## Matching a set minimum direct gap within crystals of space group Cmmm that contain oxygen

For 14 crystals of space group Cmmm that contain oxygen, the question is which one has a minimum direct gap of 2.054 eV, give or take 0.060 eV. The minimum direct gap of each candidate is calculated in turn with PBE in GPAW.

For each candidate, the formation energy is already known from earlier calculations:

```
candidate     formation energy (eV/atom)
BaSr2Zr3O9                       −3.2696
MgNb2O6                          −2.6903
Ba2SrHfTi2O9                     −3.1407
TiGe3O8                          −1.4461
SiTeO4                           −1.4388
Hf2SiGeO8                        −2.6351
YNbO4                            −3.0472
TaSbO4                           −2.0100
GeTeO4                           −1.0868
Mg3SnO4                          −2.0200
ScNbO4                           −3.0467
Ba3HfSn2O9                       −2.5591
LaNbO4                           −2.9001
HfTiGe2O8                        −2.3698
```

Earlier results for crystals of space group Cmmm that contain oxygen show that those with a higher formation energy mostly have a smaller minimum direct gap. This guides the choice of candidates. The first candidate is BaSr2Zr3O9, and its minimum direct gap comes out as 3.515 eV. With the result too high, TaSbO4 follows, having a higher formation energy of −2.0100 eV/atom. It gives 1.026 eV. A straight line through the last two results puts the target at a formation energy of about −2.5302 eV/atom. Of the remaining candidates, Ba3HfSn2O9 comes nearest (−2.5591 eV/atom), and it gives 2.061 eV. The search ends here, since this crystal meets the target of 2.054 eV.